Target: a band gap of 4.1 eV for AgBr (wurtzite), within 0.1 eV. Variable: thickness of a film with (11-20) faces. Method: PBE0+D3(BJ) in the unnamed code. A relaxation with PBEsol preceded these calculations. Only the following settings are available: 4.4, 8.7, 13.1 and 17.4 Å.

Start at 13.1 Å. Result: 3.5 eV.

A second run is needed to find the direction, since the value is too low. At 17.4 Å it gives 3.3 eV.

The last change made things worse. Going the other way, the run at 4.4 Å gives 4.1 eV.

This lies within the tolerance. The search ends.